At what pressure does the lattice parameter c of MgMnSe2 (P-4m2) reach 6.0391 Å, within 0.0005 Å? To be settled by SevenNet-l3i5 calculations in SevenNet. Calculations are limited to the settings 0, 0.5, 1 and 1.5 GPa.

Starting at 0 GPa gives 6.0449 Å. 0.5 GPa next, because the value is too high and pressure usually shortens the lattice parameters. Result: 6.0389 Å. This is close enough to 6.0391 Å, so the search ends here, after two runs. For exactly 6.0391 Å, interpolation between the runs gives a setting of about 0.483 GPa.